For 13 crystals that contain silicon, the Debye temperature is computed one by one with PET-MAD-S 1.6 using UPET 0.3.1, until a value of 178.3 K within 20.0 K is found.

In the following table, the volume per atom known from earlier calculations is shown for each candidate.

\begin{tabular}{lrr}
\hline
candidate & structure & volume per atom (Å³) \\
\hline
MoSiGe & Fdd2 & 14.11 \\
Si5C7 & P1 & 9.30 \\
PtIrSi2 & Pmn2\_1 & 14.62 \\
SiGe & Pmma & 21.40 \\
Nb4Si2CN & P-3m1 & 13.78 \\
Ru3SiGe4 & P3m1 & 17.63 \\
Si9Sn & R3m & 21.45 \\
Zn3CuSiSn3P8 & C2 & 21.33 \\
SiSn & wurtzite & 27.39 \\
Si4GeSn & C222 & 22.82 \\
Si4SnC5 & Cm & 11.38 \\
Hf2SiSn & P2\_1/m & 19.72 \\
SiSn2Pb & P3m1 & 32.65 \\
\hline
\end{tabular}

The choice is guided by earlier results for crystals that contain silicon, in which the Debye temperature is mostly lower where the volume per atom is larger.

The first crystal calculated is Si9Sn, with a Debye temperature of 488.4 K.

Too high a value calls for a larger volume per atom, and SiSn, with 27.39 Å³, is calculated next, yielding 284.9 K.

By a straight line through the last two points, the target lies near a volume per atom of 30.50 Å³. SiSn2Pb, with 32.65 Å³, comes closest and gives 180.0 K.

The search is ended here, since this crystal is the one sought. It was found after three runs.